### Matching a target band gap of InP (zinc blende) through adjustment of the pressure

This section seeks the pressure for which InP (zinc blende) attains a band gap of 0.61 eV, allowing a deviation of 0.03 eV. The band gap is calculated with PBEsol using Quantum ESPRESSO. Runs were possible at 0, 2, 4 and 6 GPa only, and the discussion below is confined to these settings.

The search begins at 0 GPa, where the result is 0.56 eV.

An extreme setting was chosen for the first run, and the result falls short of the target. Consequently the search is confined to one side of the range. The next run, at 2 GPa, returns 0.70 eV. A linear interpolation between the results for 0 GPa and 2 GPa suggests that the target of 0.61 eV would be reached at approximately 0.7 GPa. These two settings are neighbours, however, and neither yields a result within the tolerance, so the search ends without a match. The closer of them is 0 GPa, with 0.56 eV.